Among 13 crystals that contain silicon, an effective hole mass of 1.613 mₑ (tolerance 0.090 mₑ) is sought. Each candidate is calculated in turn with revTPSS using VASP. Geometries were taken from a prior relaxation with PBE. The band gap of each candidate is known from previous calculations:

```json
[
  {"candidate": "TiSiC2", "structure": "R3m", "band gap (eV)": 1.21},
  {"candidate": "TiSiC2", "structure": "P6_3mc", "band gap (eV)": 1.00},
  {"candidate": "SiGe2SnO8", "structure": "P2/m", "band gap (eV)": 1.58},
  {"candidate": "La3Si2N3O4", "structure": "Immm", "band gap (eV)": 0.92},
  {"candidate": "Mg2SiSnAs4", "structure": "C2", "band gap (eV)": 1.06},
  {"candidate": "Li2Al2SiGe3O12", "structure": "P1", "band gap (eV)": 3.77},
  {"candidate": "Si9Ge5", "structure": "Cm", "band gap (eV)": 0.51},
  {"candidate": "Si9Ge5", "structure": "R3m", "band gap (eV)": 0.42},
  {"candidate": "Si3CO8", "structure": "Cmmm", "band gap (eV)": 2.05},
  {"candidate": "Si3SnO8", "structure": "Cmmm", "band gap (eV)": 3.23},
  {"candidate": "TaInSi2O8", "structure": "I-4m2", "band gap (eV)": 3.62},
  {"candidate": "HfSi3Ge2N8", "structure": "Cm", "band gap (eV)": 1.48},
  {"candidate": "Si3GeO8", "structure": "Cmmm", "band gap (eV)": 3.77}
]
```

Among crystals that contain silicon, a larger band gap mostly goes with a larger effective hole mass, according to earlier results. The search uses this.

Starting with Si9Ge5 (R3m) gives an effective hole mass of 0.158 mₑ.

This is too low, so the next candidate has a larger band gap: Si3SnO8, with 3.23 eV. It gives 1.354 mₑ.

Since the value is below the target, a candidate with a larger band gap follows: TaInSi2O8, at 3.62 eV. Result: 2.453 mₑ.

After three runs, no match was found. The results so far and the rule that guided the search place the wanted band gap between 3.23 eV and 3.62 eV, and no untried candidate falls in that range. The closest result was that of Si3SnO8, at 1.354 mₑ.